The aim is to find the pressure at which the elastic constant C11 of CaC2 (I4/mmm) equals 173.08 GPa, within a tolerance of 5.00 GPa. The calculations use PBEsol in Quantum ESPRESSO. The set of settings at which calculations were possible is limited to 0, 5, 10, 15 and 20 GPa.

At 0 GPa, the initial run yields 104.31 GPa. A value that is too low at an extreme setting leaves only one direction open. Accordingly, 10 GPa was examined next, and it gave 159.14 GPa.

The change was in the right direction but insufficient. Continuing in the same direction, a calculation at 15 GPa gives 183.53 GPa. The search ends without a suitable setting. Although 173.08 GPa lies between the results for 10 GPa and 15 GPa, which are adjacent among the available settings, both fall outside the tolerance. Of these, 15 GPa comes closest, giving 183.53 GPa, and a straight line between the two results would reach the target near 12.9 GPa.